# Substitution energy among point defects in crystals that contain titanium

Calculations with r2SCAN in the unnamed code, done one candidate at a time, are used to find which of 9 point defects in crystals that contain titanium has a substitution energy of 3.247 eV within 0.100 eV.

Each candidate's distance to the site's neighbours, taken from earlier calculations, is shown in the following table.

```json
[
  {"candidate": "Ti3Se4", "crystal structure": "P6_3/m", "defect": "Zr-doped, cell of 28 atoms", "mean distance to neighbours (Å)": 2.6709},
  {"candidate": "TiFe4Si3", "crystal structure": "P4/mmm", "defect": "N-doped, cell of 32 atoms", "mean distance to neighbours (Å)": 2.3270},
  {"candidate": "HfTi4N4", "crystal structure": "I4/m", "defect": "Bi-doped, cell of 36 atoms", "mean distance to neighbours (Å)": 2.4385},
  {"candidate": "Ti2Al2NiCu2Ir", "crystal structure": "P-4m2", "defect": "Zn-doped, cell of 32 atoms", "mean distance to neighbours (Å)": 2.6000},
  {"candidate": "Ti6TaVC4", "crystal structure": "Cm", "defect": "W-doped, cell of 24 atoms", "mean distance to neighbours (Å)": 2.0952},
  {"candidate": "HfTiSi2", "crystal structure": "Pmn2_1", "defect": "Ge-doped, cell of 32 atoms", "mean distance to neighbours (Å)": 2.6620},
  {"candidate": "La2Ti2O7", "crystal structure": "Cmc2_1", "defect": "Nb-doped, cell of 44 atoms", "mean distance to neighbours (Å)": 1.9735},
  {"candidate": "Ti3In", "crystal structure": "P6_3/mmc", "defect": "Ga-doped, cell of 24 atoms", "mean distance to neighbours (Å)": 2.8733},
  {"candidate": "Hf4TiC5", "crystal structure": "R-3m", "defect": "Nb-doped, cell of 30 atoms", "mean distance to neighbours (Å)": 2.2635}
]
```

Among point defects in crystals that contain titanium, a larger distance to the site's neighbours has mostly gone with a lower substitution energy in earlier results, and the search uses this to choose. A first calculation, for Zr-doped Ti3Se4, yields -0.310 eV. The value is below the target. A candidate with a smaller distance to the site's neighbours, N-doped TiFe4Si3 at 2.3270 Å, gives 3.296 eV. This crystal matches the target of 3.247 eV and is the one that was looked for. The search ends after two runs.